### Tuning the mean nearest-neighbour distance of Ti5S8 (C2/m) through the biaxial strain in the (001) plane

I ask at which biaxial strain in the (001) plane the mean nearest-neighbour distance of Ti5S8 (C2/m) reaches 2.437 Å, within 0.001 Å, and answer this with SevenNet-0 calculations in SevenNet. The settings available to me were -1.2, 0, +1.2 and +2.4 %, and I have no results in between.

The initial run at 0 % gives a value of 2.426 Å. At this point my result was too low. It is known that stretching a crystal usually moves its atoms apart, so the next setting I chose was +2.4 %, and it yielded 2.437 Å. This matches the target of 2.437 Å within the tolerance, so I stopped the search after two runs.